Identifying, among crystals that contain gallium, a crystal with a given Young's modulus

Which of 10 crystals that contain gallium comes to a Young's modulus of 261 GPa, within 8 GPa, was determined through successive LDA calculations in SIESTA, one candidate per run.

Earlier calculations give the volume per atom for each candidate, as shown below.

```
candidate           volume per atom (Å³)
Ga2InSb3 (P3m1)                     30.1
GaInP2 (P-4m2)                      22.4
GaInS2 (P6_3mc)                     22.7
AlGa2InO6 (R3)                      10.0
AgGaS2 (I-42d)                      20.6
AlGaSe3 (R32)                       20.6
GaP (wurtzite)                      19.9
Ga2TeSe (P-6m2)                     26.6
Ga4SbP3 (Amm2)                      21.8
Ba2GaSbO6 (P4/mmm)                  13.0
```

Among crystals that contain gallium, a larger volume per atom has in earlier results mostly gone with a lower Young's modulus, which served as a guide in choosing the next candidate.

1. For GaInP2, the first crystal calculated, the Young's modulus is 107 GPa.
2. This is too low, so a crystal with a smaller volume per atom is taken next: AlGa2InO6, with a volume per atom of 10.0 Å³. It gives 257 GPa.

This crystal is therefore the one that was sought, and the search ended there.